The mean nearest-neighbour distance of NbRuO4 (Cmmm) is to be brought to 2.0022 Å, within 0.0020 Å, by adjusting the pressure. All runs use PBE in VASP. Only the settings 0, 5, 10 and 15 GPa are accessible to the calculations.

The search begins at 0 GPa, which gives 2.0137 Å.
At this stage the result is too high. It is known that pressure usually brings the atoms closer together. The search therefore moves to 5 GPa, where the value is 2.0023 Å.
With this result inside the tolerance, the search stops.